This page records a search for the biaxial strain in the (0001) plane that brings the density of GeTe (R3m) to 5.795 g/cm³ (tolerance 0.010 g/cm³), using rSCAN in VASP. I have -2, -1, 0, +1 and +2 % to choose from when setting up runs, and nothing in between.

At 0 % the result is 5.902 g/cm³. The result so far is too high. Since stretching a crystal usually lowers its density, I moved to +1 %, which gives 5.850 g/cm³. Drawing a straight line through the last two results puts the target near +2.1 %. So next is +2 %, giving 5.794 g/cm³. The target of 5.795 g/cm³ is met within the tolerance, and the search stops.

Below is the full list of runs, in the same order as I carried them out.

\begin{tabular}{lr}
\hline
strain (\%) & density (g/cm³) \\
\hline
0 & 5.902 \\
1 & 5.850 \\
2 & 5.794 \\
\hline
\end{tabular}